Finding the share of Zr replaced by W that gives ZrSi (Pnma) a chosen distance to the site's neighbours

Here the task is to find the share of Zr replaced by W that brings the distance to the site's neighbours of ZrSi (Pnma) to 2.6921 Å, with a tolerance of 0.0030 Å. The runs are done with PBEsol in GPAW 26.7.0. The runs I have available cover 0, 6.25, 12.5 and 25 % and nothing in between.

At 25 % I obtain 2.6606 Å.

My first run used a setting at one end of the range, and the value came out too low. That leaves settings on one side only, so I try 12.5 % next, which gives 2.6905 Å. That meets the target 2.6921 Å within the tolerance, and I stop.